Searching crystals that contain indium for a chosen minimum optical phonon frequency

In this example, the question is which of 12 crystals that contain indium has a minimum optical phonon frequency of 47.73 cm⁻¹, within 3.00 cm⁻¹. We calculate the minimum optical phonon frequency for one candidate at a time, using SevenNet-l3i5+D3(BJ) in SevenNet. The table below collects the bulk modulus for all candidates, known from earlier calculations.

```
candidate,bulk modulus (GPa)
In2Cd3SnO8 (Cm),121.32
GaIn3Se4 (P3m1),27.91
YSc5In2N8 (R3m),191.87
AlIn4As4P (Cm),57.42
InBiTeSe2 (R3m),44.66
ZnInTlO4 (R3m),128.61
AlInCu2O4 (P2/m),158.86
YSc2In2N5 (R3m),185.13
InBiPCl (R3m),37.37
In2SeS (P-6m2),34.02
GaInN2 (P-4m2),152.74
AlGaIn2S6 (R3),83.39
```

Among crystals that contain indium, those with a higher bulk modulus have mostly shown a higher minimum optical phonon frequency in earlier results. That rule guides the choice here.

1. As a first try, GaInN2 gives 146.98 cm⁻¹.
2. Because the result is too high, we choose GaIn3Se4, whose bulk modulus of 27.91 GPa is lower. Its result is 16.42 cm⁻¹.
3. Using a straight line through the two latest results, the estimate is a bulk modulus of about 57.85 GPa. Of the candidates left, AlIn4As4P (57.42 GPa) is closest, and its result is 49.17 cm⁻¹.

This is the crystal we were looking for, so the search is finished.